# Search for the pressure that gives Hf3SnO8 (P-4m2) a target band gap

At which pressure does Hf3SnO8 (P-4m2) have a band gap of 3.406 eV? A deviation of up to 0.007 eV is accepted. The search uses r2SCAN calculations run in GPAW. Runs are possible only at the following settings: 0, 2, 4 and 6 GPa.

Run 1: 0 GPa. Result: 3.316 eV.

The first run used a setting at one end of the range. Its result was too low. Only settings on one side now remain. The next run uses 4 GPa. It gives 3.408 eV. The tolerance is met. The search concludes with two runs in total.